Screening of crystals that contain gallium for a target mean nearest-neighbour distance

Among 17 crystals that contain gallium, one with a mean nearest-neighbour distance of 2.4779 Å, within 0.0300 Å, was sought. The mean nearest-neighbour distance was calculated for one candidate at a time with UPET at the PET-MAD-S 1.6 level. Known values of the mean atomic mass for the candidates are listed as follows.

```
candidate,structure,mean atomic mass (u)
AlGaF6,P4/mmm,26
Mg2GaTl,F-43m,81
Ga3As2P,P6_3mc,65
Ga3InN4,I-42m,48
Ga5InP6,Cm,54
Al5GaSb2As4,Pmm2,62
Al8GaInP10,Cm,36
GaAgBrN,R3m,68
AlGaIn4Sb4As2,Cm,99
AlGaSbAs,Pm,73
Ga3SbN4,P3m1,48
Ga3In3As2N4,P3m1,63
GaIn5AsP5,Pmm2,73
AlGaAsN,Pmm2,46
Ga2BC2,I4/mmm,35
Al2GaInSb4,R3m,91
Ga6SbPSe4,C2/m,74
```

Since, for crystals that contain gallium, a higher mean atomic mass has mostly been accompanied by a larger mean nearest-neighbour distance in earlier results, candidates are chosen with this in view.

Mg2GaTl was calculated first, yielding a mean nearest-neighbour distance of 3.0951 Å. Since the last result was too high, a candidate with a lower mean atomic mass was taken. For AlGaAsN (46 u), 2.0955 Å was obtained. A linear estimate from the last two results indicated a mean atomic mass of about 59 u. The nearest remaining candidate, Al5GaSb2As4 (62 u), yielded 2.4954 Å. This crystal meets the tolerance and is recorded as the result of the search, which required three runs.